One of 15 films with (010) faces that contain arsenic is wanted with a surface energy of 1.13 J/m², within 0.04 J/m². Candidates are calculated one at a time with PBEsol, using VASP.

For every candidate, the mean nearest-neighbour distance is known from previous calculations, as the following table shows.

| candidate | crystal structure | film | mean nearest-neighbour distance (Å) |
|---|---|---|---|
| Al5As4P(010) | Cm | 6.0 Å | 2.41 |
| GaIn2Sb2As(010) | Imm2 | 8.6 Å | 2.76 |
| AlNi2As(010) | Pmc2_1 | 5.6 Å | 2.32 |
| Al5SbAs2P2(010) | Imm2 | 8.1 Å | 2.41 |
| CoAs(010) | Pnma | 6.9 Å | 2.27 |
| Al4GaAsP4(010) | Cm | 5.8 Å | 2.35 |
| Ga2In3As2P3(010) | Imm2 | 4.1 Å | 2.42 |
| Al2GaAsP2(010) | Imm2 | 11.7 Å | 2.36 |
| NiAs2(010) | Pnnm | 8.6 Å | 2.30 |
| GaIn4AsP4(010) | Cm | 8.2 Å | 2.46 |
| In3As2P(010) | Imm2 | 12.8 Å | 2.57 |
| Ga3In2As3P2(010) | Imm2 | 4.1 Å | 2.40 |
| GaNi2As(010) | Pmc2_1 | 5.7 Å | 2.28 |
| Al2Ga3AsP4(010) | Cm | 3.9 Å | 2.30 |
| HfMoAs4(010) | Cm | 5.0 Å | 2.54 |

Past results for films with (010) faces that contain arsenic suggest that a larger mean nearest-neighbour distance mostly comes with a lower surface energy. The search leans on that tendency when picking candidates.

For Ga2In3As2P3(010), the first crystal tried, the result is 0.55 J/m². That is too low, so the next candidate should have a smaller mean nearest-neighbour distance: CoAs(010), with 2.27 Å. It gives 1.58 J/m². Following a straight line through the last two points leads to a mean nearest-neighbour distance of about 2.34 Å. The best match left is Al4GaAsP4(010), with 2.35 Å, and the calculation returns 0.98 J/m². On a linear estimate from the last two results, the target lies at a mean nearest-neighbour distance near 2.33 Å. AlNi2As(010), with 2.32 Å, is the closest of the remaining crystals and gives 1.07 J/m². Since the value is below the target, the search moves to a crystal with a smaller mean nearest-neighbour distance, namely NiAs2(010) (2.30 Å), which gives 1.13 J/m². The result sits close enough to the target to settle the matter, and the search ends with this crystal after five runs.